The aim is to find the biaxial strain in the (001) plane at which BaSrTi2O6 (Fm-3m) has a mean nearest-neighbour distance of 2.1795 Å, to within 0.0010 Å. Calculations use PET-OMat-S in UPET. Only the settings 0, +1.5, +3 and +4.5 % can be used.

The first run, at 0 %, gives 2.1603 Å. The value so far is too low. Since stretching a crystal usually moves its atoms apart, the next setting is +1.5 %. It gives 2.1658 Å.

Drawing a straight line through the last two results gives about +5.2 %. At +4.5 %, the nearest setting, the result is 2.1799 Å. This is within the tolerance, so the search ends.